Goal: the biaxial strain in its plane at which the minimum direct gap of BiSbTe3 (single layer) reaches 1.13 eV, within 0.01 eV. Calculations use PBEsol in GPAW 26.7.0. Calculations can be done for -3, -1.5, 0, +1.5 and +3 % and for no other settings.

The first run is at 0 %. It gives 1.00 eV. The value lies below the target. A second run at -1.5 % should show the direction. It gives 1.08 eV. Drawing a straight line through the two latest runs points to about -2.4 %. So the next run is at -3 %, which gives 1.13 eV. The value is within the tolerance. The target was 1.13 eV. Runs made: three runs.